Which of these 10 crystals of space group R-3m that contain tungsten has a density of states near the Fermi level of 0.894 states/eV per atom, within 0.020 states/eV per atom? I answered this with r2SCAN calculations in the unnamed plane-wave code, one candidate after another.

I list the volume per atom of each candidate here, as known from earlier calculations.

<table>
<tr><th>candidate</th><th>volume per atom (Å³)</th></tr>
<tr><td>ZrW3C4</td><td>10.926</td></tr>
<tr><td>Nb4W3</td><td>17.575</td></tr>
<tr><td>TiWC2</td><td>10.189</td></tr>
<tr><td>TiWN2</td><td>9.760</td></tr>
<tr><td>W2GeC</td><td>13.465</td></tr>
<tr><td>Nb4WSi5</td><td>16.672</td></tr>
<tr><td>NbW4</td><td>16.244</td></tr>
<tr><td>W3Mo2</td><td>15.803</td></tr>
<tr><td>Ta4W3</td><td>17.560</td></tr>
<tr><td>HfWC2</td><td>11.256</td></tr>
</table>

Among crystals of space group R-3m that contain tungsten, a larger volume per atom has mostly gone with a higher density of states near the Fermi level in earlier results, so I let that guide which candidate to try. For Nb4WSi5, the first candidate, I get 0.594 states/eV per atom. Too low, so I move to a larger volume per atom and pick Nb4W3 (17.575 Å³). The result is 0.892 states/eV per atom. I stopped here, since this crystal fits the target of 0.894 states/eV per atom.